Among 11 crystals that contain tin, one is sought whose bulk modulus equals 54.7 GPa within 3.0 GPa. Each candidate is calculated in turn with PET-MAD-S 1.6 in UPET.

The table below lists the volume per atom of each candidate, taken from earlier calculations.

| candidate | structure | volume per atom (Å³) |
|---|---|---|
| InAuPd2Sn | P3m1 | 19.44 |
| Si10GeSn5 | P2 | 24.49 |
| Cu3Ag3Sn2 | Pm | 16.51 |
| CaZnSnSe4 | Aem2 | 28.33 |
| Si2SnC | P31m | 17.21 |
| Si7Ge2Sn3C2 | Cm | 19.89 |
| Cs4SnPb3I12 | Im-3m | 50.44 |
| LaSnPb2 | P4/mmm | 29.25 |
| Sn8Pb2Te5Se5 | Cm | 30.84 |
| AuPtSn8 | C222 | 24.83 |
| Ga2CuSnN4 | P-6m2 | 12.04 |

The choice is guided by earlier results for crystals that contain tin, in which a larger volume per atom was mostly accompanied by a lower bulk modulus. Starting with InAuPd2Sn, the search obtains a bulk modulus of 107.1 GPa. Because the last result is too high, the search moves to a crystal with a larger volume per atom, namely LaSnPb2 (29.25 Å³). The result is 41.5 GPa. A straight line fitted to the previous two results reaches the target at a volume per atom of about 27.28 Å³. Of those not yet calculated, CaZnSnSe4 (28.33 Å³) comes nearest and yields 28.1 GPa. Contrary to the rule of thumb, CaZnSnSe4 gives a value further from the target. This shows that the volume per atom does not decide the outcome alone, and the search goes on. Since the result is below the target, a crystal with a smaller volume per atom is chosen next. This is Si10GeSn5, whose volume per atom is 24.49 Å³, and its result is 67.3 GPa. A straight line through the last two results places the target at a volume per atom of about 25.72 Å³. Of the remaining candidates, AuPtSn8 comes nearest, with 24.83 Å³, and it gives 54.1 GPa. This crystal meets the target of 54.7 GPa within the tolerance, and the search ends after five runs.